### Finding a crystal with a chosen band gap among crystals of three elements

The aim is to find which of 11 crystals of three elements has a band gap of 1.86 eV, to within 0.09 eV. The band gap is calculated with HSE06@PBE in GPAW, one candidate at a time. The structures used had previously been relaxed with r2SCAN.

Each candidate is listed below together with its mean atomic mass, which is already known.

| candidate | mean atomic mass (u) |
|---|---|
| Ga2InN3 (C222) | 49.38 |
| Ca2NF (P-3m1) | 28.29 |
| ZnCd3Te4 (Cm) | 114.13 |
| SrSnO3 (I4/mcm) | 50.87 |
| Pb3SeS2 (I4/mmm) | 127.45 |
| CsLi3S2 (P-3m1) | 36.31 |
| InAgS2 (I-42d) | 71.70 |
| In2SeS (Pmn2_1) | 85.17 |
| Zr3SiO8 (P2/m) | 35.81 |
| Na2SnCl6 (Fm-3m) | 41.93 |
| ZnSn2O3 (C2/m) | 58.47 |

In earlier results for crystals of three elements, a smaller band gap was mostly found where the mean atomic mass was higher. This relation, limited to crystals of three elements, is used to select candidates. First, ZnCd3Te4 is calculated, giving a band gap of 1.44 eV. This is too low, so the next candidate has a lower mean atomic mass: In2SeS, with 85.17 u. It gives 1.86 eV. This is the crystal sought, as its value is close enough to 1.86 eV.